Screening crystals that contain copper for a prescribed density

We search 13 crystals that contain copper for a density of 3.756 g/cm³, allowing a tolerance of 0.300 g/cm³. Each candidate is treated individually with VASP 6.6.1 at the PBEsol level.

The following table gives the known mean atomic mass for all candidates.

```json
[
  {"candidate": "Ti2AlCu (P4/mmm)", "mean atomic mass (u)": 46.57},
  {"candidate": "Zn3CuSiSn3P8 (C2)", "mean atomic mass (u)": 55.73},
  {"candidate": "LuCuBrN (P3m1)", "mean atomic mass (u)": 83.11},
  {"candidate": "GaCu2 (I4/mmm)", "mean atomic mass (u)": 65.61},
  {"candidate": "Ti4Al3Cu (I4/mmm)", "mean atomic mass (u)": 41.99},
  {"candidate": "Be2InCuS4 (I-42m)", "mean atomic mass (u)": 40.58},
  {"candidate": "Cu3Au2Sn (C2)", "mean atomic mass (u)": 117.21},
  {"candidate": "TaCu (P4/mmm)", "mean atomic mass (u)": 122.25},
  {"candidate": "In4Ni3Cu2Ag2Pd5 (Cm)", "mean atomic mass (u)": 94.39},
  {"candidate": "Ni2CuSn (Heusler)", "mean atomic mass (u)": 74.91},
  {"candidate": "CuHgSeS (P3m1)", "mean atomic mass (u)": 93.79},
  {"candidate": "CuSn (R-3m)", "mean atomic mass (u)": 91.13},
  {"candidate": "NiCu3Ag2Sn2 (Amm2)", "mean atomic mass (u)": 87.81}
]
```

Within crystals that contain copper, a higher mean atomic mass has mostly been found together with a higher density in previous results, and this observation informs which candidate is examined next. We begin with In4Ni3Cu2Ag2Pd5, for which the density comes out as 10.538 g/cm³. With the result too high, Ti4Al3Cu is selected for its lower mean atomic mass (41.99 u). Its calculated value is 4.577 g/cm³. This result is too high, so a crystal with a lower mean atomic mass is chosen next: Be2InCuS4, with a mean atomic mass of 40.58 u. It gives 3.903 g/cm³. This identifies the crystal sought, and no further candidates need to be examined.